The exercise asked at which biaxial strain in the (001) plane the volume per atom of Zr4HfV2N7 (Cm) reached 11.463 Å³, within 0.030 Å³. Calculations with PET-MAD-S 1.6 in UPET were used to answer it. The available settings were -2, -1, 0, +1 and +2 %, and no calculations were made between or beyond them.

We began at 0 % and obtained 11.166 Å³.

At this stage the value was too low. It is known that stretching a crystal usually gives it more volume. The search therefore continued with +2 %, and the result was 11.466 Å³. With the result inside the tolerance around the target of 11.463 Å³, the search finished after two runs.